Using PBE+D3 in GPAW, we calculate the effective hole mass of candidates from a set of 9 crystals that contain cadmium, one at a time, until one lies within 0.020 mₑ of 0.610 mₑ. Here are the band gaps of the candidates, all from earlier calculations.

```
candidate,structure,band gap (eV)
Be2CdHgS4,P3m1,1.186
CdHgBr4,P-4m2,1.804
Cd2PbTe3,P3m1,1.020
Zn3CdTe2Se2,Cmm2,0.788
Zn3CdSe2S2,P3m1,0.807
Zn2CdHgS4,P3m1,0.788
Zn3CdTe2SeS,Cm,0.782
Ca2CdHgS4,P3m1,0.993
CdHgI4,P-4m2,1.562
```

Within crystals that contain cadmium, earlier results link the two properties. Crystals with a larger band gap mostly have a larger effective hole mass, and we pick the next candidate with this in mind.

The search begins with Zn3CdSe2S2. Its effective hole mass is 0.353 mₑ.

Since the result is too low, the next candidate should have a larger band gap. We take Cd2PbTe3 (1.020 eV) and get 0.550 mₑ.

To bring the result up, we choose Be2CdHgS4, whose band gap of 1.186 eV is larger. Its result is 0.571 mₑ.

Fitting a straight line to the last two results gives a band gap of about 1.494 eV. The best match left is CdHgI4 (1.562 eV), which comes out at 0.624 mₑ.

CdHgI4 meets the target with 0.624 mₑ, after four runs.